# Strain along [010] under uniaxial stress needed to reach a target transverse strain in MgZnO2 (Cm)

We look for the strain along [010] under uniaxial stress at which the transverse strain of MgZnO2 (Cm) equals 0.4 %, allowing a tolerance of 0.1 %. The answer comes from calculations with PBEsol in VASP 6.6.1. The runs were limited to -2.4, -1.2, +1.2 and +2.4 %, and any answer has to be chosen from among these settings.

At +1.2 %, the starting point, the result is -0.4 %.

The value so far is too low. Since a crystal that is stretched in one direction usually shrinks across it, the next setting to try is -1.2 %, which gives 0.4 %.

This meets the target within the tolerance, and the search stops after two runs.